Searching films with (11-20) faces for a target electron affinity

Our task is to find, among 14 films with (11-20) faces, a crystal with an electron affinity of 4.010 eV, within 0.080 eV. Each candidate is calculated in turn with WC, using SIESTA 5.4.2. The geometries entering these calculations come from a prior relaxation with PBE. The following table summarises the band gap for all candidates, as obtained in earlier calculations.

```
candidate	crystal structure	film	band gap (eV)
Al2In3As2P3(11-20)	R3m	8.3 Å	1.321
HgSnCO(11-20)	R3m	7.2 Å	0.720
Ga2AsP(11-20)	R3m	8.0 Å	1.174
Mg3ZnO4(11-20)	P3m1	8.2 Å	2.353
LiNbO3(11-20)	R3c	7.8 Å	2.945
InCuSeS(11-20)	P3m1	4.0 Å	1.148
In2CO(11-20)	R3m	3.7 Å	0.452
CaBe2CS(11-20)	P3m1	5.1 Å	1.184
Na2TaNbO6(11-20)	R-3	11.1 Å	2.644
AlInCdO4(11-20)	R3m	8.4 Å	1.064
HfSiC2(11-20)	R3m	6.6 Å	0.755
Ga2InAs3(11-20)	P3m1	6.3 Å	0.442
CdZnS2(11-20)	R3m	4.0 Å	2.693
Al2Ga3P5(11-20)	R3m	5.8 Å	0.459
```

Since earlier results for films with (11-20) faces mostly pair a larger band gap with a smaller electron affinity, we can use the band gap to steer the search among these candidates.

For the first candidate, CaBe2CS(11-20), the electron affinity comes to 1.900 eV. Since the value is too low, the search turns to a smaller band gap, choosing In2CO(11-20) (0.452 eV). It gives 4.528 eV. By a linear estimate from the last two results, the target should lie at a band gap of about 0.596 eV. The candidate left that comes nearest is HgSnCO(11-20), with 0.720 eV, and its result is 4.324 eV. The straight line through the two most recent results reaches the target at a band gap of about 1.133 eV. Choosing the nearest remaining crystal, InCuSeS(11-20) with 1.148 eV, we find 4.045 eV. The result lies close enough to the target of 4.010 eV, and this crystal is therefore the one sought.